Screening crystals of space group Cm that contain nitrogen for a target Debye temperature

To find which of 12 crystals of space group Cm that contain nitrogen has a Debye temperature of 545.2 K within 10.0 K, I calculated the Debye temperature for one candidate at a time with PET-MAD-S 1.6 in UPET 0.3.1. The mean atomic mass of each candidate, known in advance, is listed here.

| candidate | mean atomic mass (u) |
|---|---|
| TiWCN | 64 |
| Sc3AlGa3N7 | 34 |
| Al2GaIn3N6 | 46 |
| Nb2V2N5 | 40 |
| Al3Ga2InP5N | 42 |
| Al2In4As5N | 75 |
| Zr4HfNbN6 | 60 |
| YAl4GaN6 | 29 |
| Al2Ga2P3N | 38 |
| Sc3AlInN5 | 35 |
| Nb3VN5 | 44 |
| TaNb4N5 | 62 |

A rule of thumb from earlier work on crystals of space group Cm that contain nitrogen: where the mean atomic mass is higher, the Debye temperature is mostly lower. This guides the choice here.

For Sc3AlInN5, the first one tried, the Debye temperature is 765.7 K. We are above the target, so I chose Zr4HfNbN6, which has a higher mean atomic mass (60 u). The calculation gives 547.5 K. So this crystal is the one, found after two runs.